Which of these 14 crystals that contain phosphorus has a density of 2.65 g/cm³, give or take 0.10 g/cm³? We go through them one by one, computing the density with r2SCAN+rVV10 in VASP 6.6.1.

Each candidate's mean atomic mass is already available, as listed here:

| candidate | mean atomic mass (u) |
|---|---|
| AsPTe2Se (R3m) | 88 |
| GaB2PN2 (I-4m2) | 25 |
| Ga2PN (Amm2) | 46 |
| Al3As2P (I-4m2) | 44 |
| CrPS4 (C2/m) | 35 |
| Al3In3PN5 (P3m1) | 44 |
| AlGa2B3P3N3 (P-62m) | 28 |
| Al5GaP6 (P-4m2) | 33 |
| MgSnP2S6 (C2) | 40 |
| GaB5P3N3 (Amm2) | 22 |
| In2B3PN4 (R3m) | 35 |
| GeBi2P2I2 (R-3m) | 115 |
| AlP2N3 (P-3m1) | 22 |
| Al2PN (P3m1) | 25 |

Earlier results for crystals that contain phosphorus show that a higher mean atomic mass mostly goes with a higher density, and we use that to pick the next candidate.

The first candidate is CrPS4, with a density of 2.90 g/cm³.

The value lies above the target. A crystal with a lower mean atomic mass should help, so AlGa2B3P3N3 (28 u) is next, giving 3.06 g/cm³.

Contrary to the rule of thumb, AlGa2B3P3N3 ends up further from the target. Clearly more than the mean atomic mass matters, but the search continues. We're above the target, so we pick GaB5P3N3, whose mean atomic mass of 22 u is lower. That gives 2.72 g/cm³.

That settles it: this crystal is the one we were looking for.